### Finding the strain along [100] under uniaxial stress that gives Sc2TaNbO8 (P2) a target volume per atom

At what strain along [100] under uniaxial stress does the volume per atom of Sc2TaNbO8 (P2) come to 12.082 Å³, within 0.007 Å³? To find out, we ran MACE-MPA-0 calculations in MACE at several settings. Because runs can only be done at -2.4, -1.2, 0, +1.2 and +2.4 %, the question has to be settled at one of these settings.

A first run at 0 % comes out at 12.020 Å³.

Our current value is too low. Physics points the way here: stretching a crystal usually gives it more volume. Following that, we moved to +2.4 % and obtained 12.081 Å³.

This meets the tolerance, and the search is finished.